Lattice parameter c of ZrSiO4 (Cmmm) as a function of pressure

This section determines the pressure at which the lattice parameter c of ZrSiO4 (Cmmm) reaches 2.949 Å, within 0.002 Å, using MACE-MPA-0 calculations in MACE. Calculations are available only at the settings 0, 3, 6 and 12 GPa.

The opening run is made at 0 GPa and gives 2.962 Å. Physical reasoning fixes the next step. The present value is too high, and pressure usually shortens the lattice parameters, so the search continues with 6 GPa, giving 2.938 Å.

A straight line through the last two runs reaches the target at about 3.3 GPa. The nearest available setting is 3 GPa, which gives 2.950 Å. The run at 3 GPa gives 2.950 Å, which meets the target of 2.949 Å. The search required three runs.